For SiGe2SnO8 (P2/m), the question is which biaxial strain in the (001) plane gives a mean nearest-neighbour distance of 1.8826 Å within 0.0005 Å. Each run is a MACE-MPA-0 calculation in MACE. Calculations are available only at -1, -0.5, 0, +0.5 and +1 %.

The first run, at 0 %, gives 1.8853 Å.

The current result is too high, and stretching a crystal usually moves its atoms apart. The search therefore moves to -0.5 %. This gives 1.8829 Å. This is within the tolerance of the target, and the search ends after two runs.